The mean nearest-neighbour distance of Mg2Zn3Cd2O7 (R3m) depends on the biaxial strain in the (0001) plane. We look for the biaxial strain in the (0001) plane at which it equals 2.011 Å, within 0.001 Å. All runs use PBE in VASP 6.6.1. The calculations are limited to the settings -2.4, -1.2, 0, +1.2 and +2.4 %.

A first calculation at 0 % yields 2.017 Å.

The value so far is too high. We know that stretching a crystal usually moves its atoms apart. This tells us which side to search. The next setting is −1.2 %, and it gives 2.011 Å.

The result agrees with the target 2.011 Å within the tolerance. We stop after two runs.